Biaxial strain in its plane as a means of setting the work function of C (single layer)

We determine the biaxial strain in its plane at which the work function of C (single layer) reaches 4.284 eV to within 0.009 eV, using r2SCAN calculations in the unnamed plane-wave code. No settings other than -1, -0.5, 0, +0.5 and +1 % were included in the calculations.

The first calculation, at 0 %, gives 4.256 eV. With the result too low and only one point available, the trend cannot be inferred, so we also calculate at −1 %, obtaining 4.164 eV. A linear estimate based on the last two runs places the target near +0.30 %. The closest setting available is +0.5 %, which yields 4.301 eV. Although the results for the adjacent settings 0 % and +0.5 % enclose the target of 4.284 eV, neither is sufficiently close. The search therefore ends without a match, the best result being 4.301 eV for +0.5 %. Interpolating linearly gives an estimate of roughly +0.31 %.